Here is the question. At which thickness of a film with (111) faces does the ionisation energy of Cu2O (Pn-3m) reach 5.234 eV, within 0.020 eV? We answer it with PBE calculations in VASP 6.6.1. There are runs at 5, 7.5, 10 and 12.5 Å. Those are the only settings we can use.

At 12.5 Å, the first run gives 4.791 eV. At the extreme setting used first, the computed value is too low. The remaining settings lie on a single side, and 7.5 Å is taken next. It gives 4.878 eV. Still short of the target, though moving the right way. At 5 Å we get 5.245 eV. That result falls inside the tolerance. The search ends here, with three runs in total.